Goal: find, among 11 films that contain tantalum, a crystal with a density of states near the Fermi level of 0.18 states/eV per atom, within 0.02 states/eV per atom. We run PBEsol in GPAW on one candidate at a time.

Earlier calculations give us the mean nearest-neighbour distance for each candidate, listed here:

```
candidate       crystal structure                    film  mean nearest-neighbour distance (Å)
TaSi2C3(11-20)               P3m1                   7.0 Å                                1.798
TaAlRu2(110)               P4/mmm                   6.5 Å                                2.590
TaWSi4(0001)                    –  9 Å, Ta at the surface                                2.535
TaAlGa2(100)                I-4m2                   7.6 Å                                2.672
TaNbSi4(0001)                   –  9 Å, Ta at the surface                                2.580
Ta2NbP3(10-10)              P-62m                  14.8 Å                                2.494
TaWGe4(100)                  Cmmm                   4.7 Å                                2.634
Ta2NbC3(001)                 Immm                  14.2 Å                                2.175
TaNbAsP(100)                 Imm2                  10.1 Å                                2.488
TaSi2(0001)                P6_422                  10.9 Å                                2.579
Hf2TaC3(001)               I4/mmm                  13.6 Å                                2.208
```

Looking at earlier results for films that contain tantalum, we see that a larger mean nearest-neighbour distance usually comes with a higher density of states near the Fermi level. That tells us where to look. Our first calculation is for Ta2NbP3(10-10), and it gives 0.37 states/eV per atom. Too high. Next is Hf2TaC3(001), whose mean nearest-neighbour distance is smaller at 2.208 Å, and it gives 0.18 states/eV per atom. So the search stops here: this crystal is the one, found after two runs.